Task: among 11 crystals that contain cadmium, find one with a longitudinal speed of sound of 4.41 km/s, within 0.06 km/s. Each candidate is calculated separately with PET-OMat-S in UPET. Each candidate's mean atomic mass is given below. It does not need to be calculated:

```
candidate	structure	mean atomic mass (u)
Be4CdTeS4	R3m	40.4
Be4CdTe5	I-4m2	78.6
Zn2CdHgS4	P3m1	71.5
Cd3CoS4	Amm2	65.6
Cd2SiSnP4	I-4	61.9
CdSnAs2	R-3m	95.2
Cd3NiS4	Amm2	65.5
HgCdSe2	R3m	117.7
Mg2Cd3SeS4	R3m	59.3
MgCdF4	Cmmm	35.5
CdCo2O3	P3m1	46.4
```

In earlier results for crystals that contain cadmium, crystals with a higher mean atomic mass mostly show a lower longitudinal speed of sound. That is the rule used here to select candidates. First, Zn2CdHgS4 is calculated, giving 4.15 km/s. Too low. A lower mean atomic mass is needed, so Cd3NiS4 (65.5 u) is next, giving 4.04 km/s. For Cd3NiS4, the value moved the wrong way. The mean atomic mass alone does not decide the outcome, so we keep going. With the value below the target, CdCo2O3 is chosen for its lower mean atomic mass of 46.4 u. It yields 5.08 km/s. Taking a straight line through the last two points, the target falls at a mean atomic mass of about 58.7 u. Nearest among the rest is Mg2Cd3SeS4 at 59.3 u, giving 4.43 km/s. The search among the candidates therefore ends with this crystal, whose result lies within the tolerance.